Finding the pressure at which the lattice parameter c of TiGeO3 (Amm2) is 5.526 Å, within 0.020 Å, took several PBE calculations in VASP 6.6.1, which I describe below. Bear in mind that the calculations can be set up at 0, 4, 8 and 16 GPa and at no other settings.

The first run, at 8 GPa, gave 5.690 Å.

The value so far was too high, and since pressure usually shortens the lattice parameters, the next setting had to lie on the side that corrects this. I chose 16 GPa, which gave 5.529 Å.

Since this lies within the tolerance, the search was complete after two runs.